Calculations with TPSS in VASP 6.6.1 were used to find at which share of Se replaced by S the mean nearest-neighbour distance of PbSe (rock salt) came to 2.99 Å, within 0.01 Å. The calculations could be set up only at the following settings: 0, 25, 50, 75 and 100 %.

The starting point was 25 %, where the value came out as 3.07 Å. The value was above the target. With only one run the direction was unknown, so a second run followed at 75 %, giving 3.02 Å. This moved toward the target without reaching it, so the search continued in the same direction to 100 %, which gave 2.99 Å. This met the target within the tolerance. In all, three runs were made.